Among 16 crystals of space group P-3m1, which one has a refractive index of 1.573 to within 0.060? We calculate the refractive index with PBEsol in VASP 6.6.1, taking one candidate at a time. Earlier calculations provide the band gap of every candidate. These values are collected in the following table.

```
candidate  band gap (eV)
SrCa2Sb2             1.0
Ca2MgS3              2.3
Cs3P2Cl9             2.0
ScInW2O8             3.1
Rb2PtF6              2.6
Ag2PtF6              1.7
Ti2CN4               0.9
Cs2BrCl              4.4
Th2ZrO6              3.9
Sr2MgS3              2.3
MgBe2N2              4.0
CaMg2As2             1.1
YBiO3                2.0
K2SnF6               5.3
Ba2HN                1.4
CsAu3O2              1.7
```

For crystals of space group P-3m1, earlier results indicate that the refractive index is mostly lower where the band gap is larger. The choice of candidates follows this trend.

1. The first candidate is MgBe2N2. Its refractive index is 2.159.
2. We are above the target, so a crystal with a larger band gap comes next. For K2SnF6, with 5.3 eV, the value is 1.463.
3. This is too low, so the next candidate should have a smaller band gap. We take Cs2BrCl, with a band gap of 4.4 eV, and obtain 1.607.

This value lies within the tolerance of the target, so this crystal is the one we were looking for.